For ZrGeO4 (Cmmm), the pressure is sought at which its lattice parameter a comes to 6.529 Å, within 0.004 Å, by means of PET-OMat-S calculations performed with UPET. Calculations are available only at 0, 1.5, 3, 4.5 and 6 GPa, so the answer can be given only in terms of these settings.

At 0 GPa, the initial run produces 6.596 Å.

It is established that pressure usually shortens the lattice parameters. As the value found up to this point is too high, the search continued at 1.5 GPa, where the calculation gave 6.577 Å.

Continuing in the same direction, since the last step did not go far enough, the next run at 4.5 GPa gives 6.542 Å.

From a straight line through the last two results, the target should be reached at about 5.6 GPa, and the run at the nearest available setting, 6 GPa, yields 6.526 Å.

No further calculation is required, as this result already lies within the tolerance.